Screening films with (11-20) faces for a set value of electron affinity

Using vdW-DF2 in SIESTA, we calculate the electron affinity of 9 films with (11-20) faces one by one until one reaches 4.94 eV within 0.10 eV. The crystal structures were relaxed beforehand with PBE. Known band gap of the candidates, from earlier calculations:

```
candidate        crystal structure    film  band gap (eV)
MgSnN2(11-20)                 P3m1   5.2 Å          0.246
Ga2PN(11-20)                  P3m1   7.1 Å          1.006
K2HCl(11-20)                  R-3m   6.4 Å          3.040
KCaCO3F(11-20)               P-6m2  10.3 Å          3.923
Al5As3P2(11-20)                R3m   8.0 Å          1.537
ZnGeSeC(11-20)                 R3m   7.1 Å          0.545
Na3ICl2(11-20)               P-3m1   8.5 Å          3.208
LiNbO3(11-20)                  R3c   7.8 Å          2.959
ZnGeN2(11-20)                  R3m   6.4 Å          0.698
```

In earlier results for films with (11-20) faces, the electron affinity is mostly smaller where the band gap is larger. This is used to pick candidates.

The first calculation, for Ga2PN(11-20), gives 4.57 eV. The result is below the target, so the next candidate has a smaller band gap. ZnGeSeC(11-20), at 0.545 eV, gives 4.53 eV. With ZnGeSeC(11-20), the value moved away from the target despite the guide, so band gap does not account for everything. Further candidates follow. Since the value is too low, we pick MgSnN2(11-20), whose band gap is smaller at 0.246 eV. The result is 5.00 eV. This crystal fits the target within tolerance, so the search stops here.